### A survey of crystals that contain rubidium for a chosen density

Which of 10 crystals that contain rubidium has a density of 2.5 g/cm³, within 0.2 g/cm³? The density is determined for one candidate at a time with the unnamed code using PBE. The following table records the mean atomic mass, already known for every candidate.

| candidate | structure | mean atomic mass (u) |
|---|---|---|
| RbBa | WC type | 111.4 |
| Rb2Sb | P4/nmm | 97.6 |
| Rb2ZrH4 | P4mm | 38.0 |
| Rb3CuAu | P3m1 | 103.4 |
| RbHg | P4/mmm | 143.0 |
| RbP2N2 | Cm | 35.1 |
| RbIr | CsCl type | 138.8 |
| Rb3Sn | Cu3Au type | 93.8 |
| RbTaTl2 | P6_3/mmc | 168.8 |
| RbSr | P6/mmm | 86.5 |

The choice of candidates was guided by earlier results for crystals that contain rubidium, in which a higher mean atomic mass is mostly accompanied by a higher density. Calculated first, RbHg has a density of 3.5 g/cm³. Because the last value is too high, RbIr is chosen next for its lower mean atomic mass of 138.8 u, yielding 8.4 g/cm³. Contrary to the guiding rule, the result for RbIr lies further from the target, so factors other than the mean atomic mass also play a part. As the result exceeds the target, the search turns to a crystal with a lower mean atomic mass, namely Rb2ZrH4 (38.0 u), and obtains 3.8 g/cm³. As the result exceeds the target, the search turns to a crystal with a lower mean atomic mass, namely RbP2N2 (35.1 u), and obtains 2.6 g/cm³. This crystal is therefore the one that was sought, and the search ended there.